This entry documents a search among 8 crystals with the zinc-blende structure for a band gap of 1.51 eV (tolerance 0.06 eV), evaluating candidates individually with PBEsol in SIESTA. The geometries used here were obtained from an earlier relaxation with PBE. The candidates and their known mean atomic mass are as follows.

\begin{tabular}{lr}
\hline
candidate & mean atomic mass (u) \\
\hline
RuSi & 64.6 \\
TlAs & 139.7 \\
MnSi & 41.5 \\
GaN & 41.9 \\
GeSn & 95.7 \\
GaP & 50.3 \\
TiC & 29.9 \\
GaAs & 72.3 \\
\hline
\end{tabular}

Earlier results for crystals with the zinc-blende structure show that those with a higher mean atomic mass mostly have a smaller band gap. This guides the choice of the next candidate.

The search starts with TlAs, which gives 0.00 eV. Since the result is below target, GaP is chosen for its lower mean atomic mass of 50.3 u. It gives 1.54 eV. The search therefore ends with this crystal, having required two runs in total.